Our aim is a volume per atom of 10.189 Å³ for MgO (rock salt), within 0.030 Å³. The setting to vary is the share of Mg replaced by Zn, and each run is a MACE-MPA-0 calculation in MACE. Runs can be done at 0, 25, 50, 75 and 100 %, but not at any setting in between or beyond.

A first calculation at 0 % yields 9.640 Å³. The value from the first run, taken at one end of the settings, is too low. Settings on one side are all that is left to try. Next comes 50 %, giving 9.943 Å³. A linear estimate from the last two runs points to about 91 %. We use 100 %, the nearest setting we can run, and obtain 10.179 Å³. That is close enough to the target of 10.189 Å³, so the search ends after three runs.